Selecting one of the films that contain tellurium by its ionisation energy

Our task is to find, among 9 films that contain tellurium, a crystal whose ionisation energy equals 6.03 eV within 0.04 eV. Calculations with PBE in GPAW 26.7.0 are carried out for one candidate at a time.

For each candidate, the mean nearest-neighbour distance has already been calculated. The table gives these values.

```
candidate	crystal structure	film	mean nearest-neighbour distance (Å)
Be2Cd2TeS3(11-20)	P3m1	3.9 Å	2.2303
SnPbTeS(010)	Cm	8.8 Å	2.7645
NaBiTeSe(11-20)	R3m	4.4 Å	2.7783
ZnHgTeSe(11-20)	R3m	6.6 Å	2.5713
Cd2TeSe(11-20)	P3m1	9.1 Å	2.6755
ZnTe(110)	zinc blende	8.7 Å	2.6209
SnPbTe3(11-20)	R3m	8.7 Å	2.9140
ZnCd2TeSe2(11-20)	P3m1	4.4 Å	2.5383
ZnHg2Te3(010)	Imm2	13.8 Å	2.7279
```

For films that contain tellurium, earlier results indicate that the ionisation energy is mostly lower where the mean nearest-neighbour distance is larger. The choice of candidate is guided accordingly.

The first candidate is Cd2TeSe(11-20). Its ionisation energy comes out as 5.59 eV. As the result is too low, we proceed to ZnHgTeSe(11-20), whose mean nearest-neighbour distance of 2.5713 Å is smaller. The calculation gives 5.32 eV. The result for ZnHgTeSe(11-20) has moved away from the target, contrary to the rule of thumb. Evidently the mean nearest-neighbour distance is not all that determines the outcome. The search continues. As the result is too low, we proceed to Be2Cd2TeS3(11-20), whose mean nearest-neighbour distance of 2.2303 Å is smaller. The calculation gives 6.03 eV. This meets the requirement, and the search is complete after three runs.